**Biaxial strain in the (110) plane as a route to a target Debye temperature in SrTe (rock salt)**

To find the biaxial strain in the (110) plane that brings the Debye temperature of SrTe (rock salt) to 210.59 K within 0.50 K, runs with PBEsol in Quantum ESPRESSO are made at several settings. Runs could be performed at -1.2, 0, +1.2 and +2.4 % and at no other settings.

The search begins at +1.2 %, which gives 207.17 K.

Too low as it stands, the result leaves the direction open, so the next run is placed at 0 %. It gives 210.30 K. Since this is within the tolerance of the target value, the search was complete after two runs.